**Selection of a crystal with a required minimum direct gap from crystals that contain gallium**

Which of 12 crystals that contain gallium has a minimum direct gap of 2.2 eV, to within 0.1 eV? Candidates are calculated one after another with LAK in VASP 6.6.1. The structural parameters on which these values rest were obtained in an earlier relaxation with PBEsol. The table below gives the known mean atomic mass for every candidate.

| candidate | structure | mean atomic mass (u) |
|---|---|---|
| GaIn2P3 | Cm | 65.38 |
| ScGaInN3 | P3m1 | 45.25 |
| AlGa3Cu4O8 | P-3m1 | 38.65 |
| GaN | R-3m | 41.87 |
| ScGa3Cu4O8 | P-3m1 | 39.77 |
| Y6AlGaN8 | P3m1 | 46.39 |
| Al4GaInN6 | P3m1 | 31.38 |
| GaIn3AsP3 | R3m | 72.75 |
| Ga5As4P | R3m | 67.93 |
| AlGa2N3 | Imm2 | 34.74 |
| Sc3AlGa2N6 | Cm | 32.11 |
| GaIn3P4 | R3m | 67.26 |

For crystals that contain gallium, previous results show a tendency for the minimum direct gap to be smaller where the mean atomic mass is higher. This is used to guide the search.

The first candidate is AlGa3Cu4O8, whose minimum direct gap comes out as 2.6 eV. With the value too high, Y6AlGaN8 is chosen next for its higher mean atomic mass of 46.39 u. The calculation returns 1.7 eV. From the last two results, a linear estimate suggests a mean atomic mass of about 42.09 u. The nearest candidate still available is GaN, with a mean atomic mass of 41.87 u. It returns 1.8 eV. With the value too low, ScGa3Cu4O8 is chosen next for its lower mean atomic mass of 39.77 u. The calculation returns 2.3 eV. This is close enough to the target of 2.2 eV, and the search concludes with this crystal after four runs.